At which biaxial strain in the (001) plane does the volume per atom of Ca2Cr2O5 (Pbam) hit 11.91 Å³, within 0.03 Å³? We find out by running r2SCAN calculations in the unnamed code. The settings available for runs are -2, -1, 0, +1 and +2 %, and only those.

The first run, at 0 %, gives 11.63 Å³. So far the result is too low. We know that stretching a crystal usually gives it more volume, so that points to +1 % as the next setting. It gives 11.78 Å³. From the last two runs, a linear estimate lands at about +1.9 %. The closest setting we can use is +2 %. Result: 11.93 Å³. Close enough to the target of 11.91 Å³, so we are done after three runs.